**TiTa2C3 (Immm): adjusting biaxial strain in the (010) plane to reach a set volume per atom**

Runs with SevenNet-0 in SevenNet 0.13.0 search for the biaxial strain in the (010) plane that brings the volume per atom of TiTa2C3 (Immm) to 10.867 Å³, within 0.020 Å³. The available settings are -1.5, -1, -0.5 and 0 %, and nothing in between can be run.

The first run, at 0 %, gives 10.899 Å³.

The value so far is too high. Since stretching a crystal usually gives it more volume, the next setting is −0.5 %. It gives 10.821 Å³. The search ends without a match. Between the neighbouring settings −0.5 % and 0 % the target of 10.867 Å³ is crossed, yet both results miss the tolerance. 0 % comes closest, at 10.899 Å³. Linear interpolation puts the target near −0.21 %.